# Search among point defects in crystals that contain arsenic for a target change in volume per atom

A crystal with a change in volume per atom of 1.9 %, to within 0.2 %, is to be found among 14 point defects in crystals that contain arsenic. Each candidate is calculated in turn with PET-OMat-S+D3(BJ) in UPET 0.3.1. Values of the distance to the site's neighbours from earlier calculations are given below for all candidates.

```
candidate    crystal structure                                           defect  mean distance to neighbours (Å)
GaAs               zinc blende                       Sb-doped, cell of 32 atoms                           2.6021
In3SbAsP                    Pm                       Te-doped, cell of 24 atoms                           2.8797
In6SbAs2P3                P3m1                       Sn-doped, cell of 36 atoms                           2.7546
AlIn2Sb2As                Imm2  25% Se, −4.5% biaxial strain in the (001) plane                           2.7471
Al2Ga4SbAs5               P3m1                                           25% Be                           2.3478
CsRbSiAs2                 Ima2                       Se-doped, cell of 30 atoms                           2.4785
OsAs2                     Pnnm                       Sb-doped, cell of 24 atoms                           2.5886
As2Te3                    R-3m                       Bi-doped, cell of 35 atoms                           3.0731
GaInAs2                  P-4m2                                         12.5% Ge                           2.5251
GaIn2AsP2                   Cm                       Cd-doped, cell of 36 atoms                           2.5594
K2SnAs2S6                  P-3                                         5.56% Cl                           2.7844
Al5In2As4P3                R3m                       Sn-doped, cell of 42 atoms                           2.6192
KMgAs                   P4/nmm                       Al-doped, cell of 24 atoms                           2.5921
Ga3In2As5                  R3m                       Zn-doped, cell of 30 atoms                           2.4319
```

For point defects in crystals that contain arsenic, earlier results indicate that the distance to the site's neighbours and the change in volume per atom mostly rise together. Candidates were therefore chosen on this basis.

First, Sb-doped GaAs is calculated, giving a change in volume per atom of 1.5 %. The last value lies below the target. Moving to a larger distance to the site's neighbours, Sn-doped Al5In2As4P3 (2.6192 Å) is calculated, and 1.9 % is obtained. The target of 1.9 % is matched within the tolerance by this crystal, and the search was closed after two runs.